To find out which biaxial strain in the (001) plane gives SiSn3C4 (P-43m) an in-plane stress of 4.08 GPa, within 0.40 GPa, we carry out a series of LAK calculations in VASP. Calculations are available only at the following settings: -1.6, -0.8, +0.8 and +1.6 %.

The search opens with a run at +0.8 %, which gives 2.14 GPa. With the result too low, we can rely on a simple physical fact: more stretching needs more tensile stress. The setting that this suggests next is +1.6 %, and it gives 4.16 GPa. The result lies within the tolerance of the target value, so no further runs are needed.